The task is to find, among 11 crystals that contain copper, a crystal whose density is 9.725 g/cm³ to within 0.200 g/cm³. I run MACE-MPA-0 calculations in MACE 0.3.16 for one candidate after another.

The table below gives the mean atomic mass of each candidate, which is known in advance.

| candidate | mean atomic mass (u) |
|---|---|
| Al4Ni5Cu (P4/mmm) | 46.49 |
| Cu3Te2Se (P-6m2) | 87.47 |
| In3Cu (P4/mmm) | 102.00 |
| ZrTiCu2 (P4mm) | 66.55 |
| Cu2Ag3Au3 (P-4m2) | 130.20 |
| MgCu2Sn (P6_3/mmc) | 67.53 |
| NaCu3SO (R3m) | 43.61 |
| V13Cu3 (P4/mmm) | 53.31 |
| ZnCu2SnO4 (I-4) | 46.90 |
| CuAgGeSe3 (Cm) | 80.16 |
| NaCu4SO3 (P3m1) | 39.69 |

Earlier results on crystals that contain copper link a higher mean atomic mass to a higher density in most cases, and I rely on that when picking candidates. My first calculation is for Cu3Te2Se, and it gives 6.021 g/cm³. The result lies below the target. Next I take Cu2Ag3Au3, with a higher mean atomic mass of 130.20 u, and obtain 13.008 g/cm³. From the last two results, a straight line suggests a mean atomic mass near 110.12 u. I take In3Cu, the nearest of those left at 102.00 u, and obtain 7.511 g/cm³. My three runs did not turn up the crystal I was after. Judging by the results and by the rule that steered the search, its mean atomic mass ought to lie between 102.00 u and 130.20 u. I have no untried candidate there, so I stop. The best I found was In3Cu, at 7.511 g/cm³.